# Among crystals that contain iron, one crystal with the wanted mean nearest-neighbour distance

One at a time, 15 crystals that contain iron are examined with MACE-MPA-0 in MACE to find a crystal whose mean nearest-neighbour distance comes to 2.1067 Å, within 0.0200 Å. The mean atomic mass is already known for each candidate and is listed in the following table.

| candidate | mean atomic mass (u) |
|---|---|
| Fe3Co2 (I4/mmm) | 57.1 |
| FeSbAs (Pmn2_1) | 84.2 |
| MnFe2Co9 (P4/mmm) | 58.1 |
| AlFe3Co (Cm) | 50.7 |
| Fe3Co4Ni5 (Pmmm) | 58.1 |
| FeNi3 (R-3m) | 58.0 |
| Fe3Co (Cu3Au type) | 56.6 |
| FeNiB2 (P2/c) | 34.0 |
| ScFeBC (P4mm) | 30.9 |
| FeMo3N4 (P2/m) | 50.0 |
| Fe3Ni5 (Pmm2) | 57.6 |
| FeNi2Pt (P4mm) | 92.1 |
| MnFeNi5Pd (Amm2) | 63.8 |
| Fe12PdPt3 (I4/mmm) | 85.1 |
| GaFeCo2 (Heusler) | 60.9 |

Earlier results for crystals that contain iron show that those with a higher mean atomic mass mostly also have a larger mean nearest-neighbour distance, and this guides the choice among the candidates.

The search starts with FeNi3, which gives 2.5017 Å.

With the value above the target, ScFeBC is chosen for its lower mean atomic mass of 30.9 u. Its result is 1.8331 Å.

Since the value is too low, the next candidate should have a higher mean atomic mass. AlFe3Co, with 50.7 u, gives 2.4708 Å.

Linear estimation gives a mean atomic mass of about 39.4 u for the target. Among the candidates left, FeNiB2 lies nearest at 34.0 u, and its result is 1.9430 Å.

The last result lies below the target, which points to a crystal with a higher mean atomic mass. FeMo3N4, at 50.0 u, produces 2.1171 Å.

This is the crystal the search was meant to find, and it took five runs to reach it.